Selection of a crystal with a given density from crystals of two elements

The question is which of 10 crystals of two elements has a density equal to 7.918 g/cm³ to within 0.200 g/cm³. Candidates are calculated one after another with PBE+D4, using VASP. The mean atomic mass of each candidate is already known and is listed below.

| candidate | mean atomic mass (u) |
|---|---|
| Ga3Ni2 (P-3m1) | 65.31 |
| TaSe2 (CdI2 type) | 112.96 |
| TiO2 (I4_1/amd) | 26.62 |
| SnO2 (Pa-3) | 50.24 |
| TaS2 (CdI2 type) | 81.69 |
| InAs (rock salt) | 94.87 |
| ZnS (P6_3mc) | 48.72 |
| BP (zinc blende) | 20.89 |
| CoSi2 (fluorite) | 38.37 |
| Ta4O (P4/mmm) | 147.96 |

In earlier results for crystals of two elements, crystals with a higher mean atomic mass mostly also had a higher density, and this is used to direct the search.

1. The search begins with ZnS, which gives 4.149 g/cm³.
2. Since the value falls short of the target, the search moves to a higher mean atomic mass. InAs, at 94.87 u, gives 6.894 g/cm³.
3. A straight line through the last two results puts the target at a mean atomic mass of about 112.09 u. Of the remaining candidates, TaSe2 (112.96 u) comes nearest. It gives 8.749 g/cm³.

The search ends here without a candidate. According to the rule that guided it and the values computed so far, the wanted crystal would have a mean atomic mass from 94.87 u to 112.96 u, and none of the candidates not yet computed lies in that interval. Of the crystals computed, TaSe2 came closest, at 8.749 g/cm³.